Which biaxial strain in the (0001) plane brings the effective hole mass of In3BiO6 (R3) to 2.217 mₑ? We accept anything within 0.006 mₑ. To find out, we run LDA in SIESTA. There are runs at -1, 0, +1 and +2 %. Those are the only settings we can use.

The first run is at -1 %. It gives 2.173 mₑ. At the extreme setting used first, the computed value is too low. The remaining settings lie on a single side, and 0 % is taken next. It gives 2.196 mₑ.

From a straight line through the last two runs, the target sits at roughly +0.9 %. Running at +1 %, the closest option, gives 2.220 mₑ. This meets the target 2.217 mₑ within the tolerance. No more runs are needed.